This search seeks the biaxial strain in the (100) plane at which the mean nearest-neighbour distance of FeAs4 (C2/c) equals 2.357 Å within 0.001 Å, computed with SevenNet-l3i5 in SevenNet. The accessible settings are restricted to 0, +1.5, +3 and +4.5 %.

We begin at 0 % and obtain 2.338 Å. Because stretching a crystal usually moves its atoms apart, a value that is too low points to +1.5 %. It gives 2.344 Å.

From a straight line through the last two points, the target lies near +4.8 %. The run at +4.5 %, closest to it, yields 2.357 Å. With this result within tolerance, the search for 2.357 Å ends.